To find which of 10 crystals that contain gallium reaches a formation energy of −0.382 eV/atom within 0.060 eV/atom, we ran MACE-MPA-0 calculations in MACE 0.3.16, one candidate at a time.

Earlier calculations had given the mean nearest-neighbour distance for every candidate, as shown in the following table.

```json
[
  {"candidate": "SrZrGa2O6 (R32)", "mean nearest-neighbour distance (Å)": 2.0340},
  {"candidate": "Sc3Al2GaN6 (Cm)", "mean nearest-neighbour distance (Å)": 1.9674},
  {"candidate": "LiGaPb2O6 (P-31m)", "mean nearest-neighbour distance (Å)": 2.0874},
  {"candidate": "Al6GaSbAs6 (R3m)", "mean nearest-neighbour distance (Å)": 2.4846},
  {"candidate": "Ga3TlS4 (I422)", "mean nearest-neighbour distance (Å)": 2.5267},
  {"candidate": "TiNbGa2 (Pmmm)", "mean nearest-neighbour distance (Å)": 2.7683},
  {"candidate": "LiGaO2 (P4/mmm)", "mean nearest-neighbour distance (Å)": 1.9407},
  {"candidate": "Lu3GaN4 (Pm-3m)", "mean nearest-neighbour distance (Å)": 2.3264},
  {"candidate": "Sc2GaBN4 (Aem2)", "mean nearest-neighbour distance (Å)": 1.7602},
  {"candidate": "Al3Ga2Sb4As (R3m)", "mean nearest-neighbour distance (Å)": 2.6214}
]
```

The choice followed earlier results for crystals that contain gallium, in which a larger mean nearest-neighbour distance was mostly accompanied by a higher formation energy.

For Sc3Al2GaN6, the first candidate, the result was −1.382 eV/atom. Too low. The next candidate, Al6GaSbAs6, had a larger mean nearest-neighbour distance of 2.4846 Å and came out at −0.410 eV/atom. This crystal met −0.382 eV/atom, which ended the search after two runs.